Target: a minimum direct gap of 3.761 eV, within 0.080 eV, among 10 crystals that contain magnesium. Candidates are calculated sequentially with MS2 in VASP. Structural relaxation was carried out separately, using r2SCAN, before the properties were calculated.

The table below gives the known mean atomic mass of every candidate.

| candidate | structure | mean atomic mass (u) |
|---|---|---|
| MgZnS2 | Cm | 38.5 |
| MgCdSeS | P3m1 | 61.9 |
| MgPbSeS | P-6m2 | 85.6 |
| Mg6Te4SeS | C222 | 63.9 |
| LaMgScO4 | Aem2 | 38.9 |
| Ba2MgMoO6 | Fm-3m | 49.1 |
| Mg2PbSe2S | Cmc2_1 | 74.3 |
| MgTe | P6_422 | 76.0 |
| MgZnTe2 | R3m | 86.2 |
| Mg2GeSnO6 | R3 | 33.6 |

The choice of candidate is guided by earlier results for crystals that contain magnesium: in these, the mean atomic mass and minimum direct gap mostly move in opposite directions, so a higher mean atomic mass points to a smaller minimum direct gap.

The first candidate is MgZnS2, with a calculated minimum direct gap of 3.332 eV.

Since the value is too low, Mg2GeSnO6 is tried next because of its lower mean atomic mass of 33.6 u. Its result is 3.762 eV.

This crystal meets the target of 3.761 eV, which concludes the search after two runs.